The aim is to find the biaxial strain in its plane that gives AlCl3 (single layer) a minimum optical phonon frequency of 118.10 cm⁻¹, within 0.60 cm⁻¹. This is worked out with a series of calculations using r2SCAN in VASP. The possible settings are -2, -1, 0, +1 and +2 %. Runs at other values are not an option.

A first calculation at +1 % yields 114.00 cm⁻¹. Since the result falls short and one run says nothing about the direction, we try +2 %, which gives 110.25 cm⁻¹. A straight line through the last two runs reaches the target at about -0.1 %. The nearest available setting is 0 %, which gives 116.11 cm⁻¹. On a straight line through the last two points, the target sits at about -0.7 %. The closest setting available is -1 %, with a result of 118.47 cm⁻¹. With this result inside the tolerance, the search is complete after four runs.